The workflow calculates the band gap of 14 crystals that contain indium, one at a time. It stops when a result lies within 0.10 eV of 0.78 eV. The calculations use HSE06@PBE in GPAW. The crystal structures were relaxed beforehand with PBE. Each candidate's mean atomic mass is available before the search starts. The values are as follows.

```
candidate    structure  mean atomic mass (u)
AlGaIn6P8           P1                  64.6
Ga5InN6             Cm                  45.6
Al5InN6           P3m1                  27.8
AlGaIn2P4         Pmm2                  56.3
AlInS3            R-3c                  47.6
MgAlInO4          Imma                  32.9
Al8GaInAs10         Cm                  57.5
AlIn5WO12           P1                  51.4
AlInO3             R3m                  38.0
Al3GaIn2Sb6         Cm                  92.6
AlIn2SbP2        I-4m2                  73.4
AlIn2As3          Imm2                  80.2
LiInO2        I4_1/amd                  38.4
GaIn2BiS6           R3                  70.1
```

Among crystals that contain indium, a higher mean atomic mass mostly goes with a smaller band gap. The search uses this to choose the next candidate.

The first candidate is Al5InN6. Its band gap comes out as 2.51 eV.

This result is too high. The next candidate therefore has a higher mean atomic mass. It is Al8GaInAs10, with a mean atomic mass of 57.5 u. Its result is 1.95 eV.

The target is lower than this result. The next choice is AlIn2As3, whose mean atomic mass is higher, at 80.2 u. It gives 0.71 eV.

This crystal meets the tolerance. The search among candidates is complete.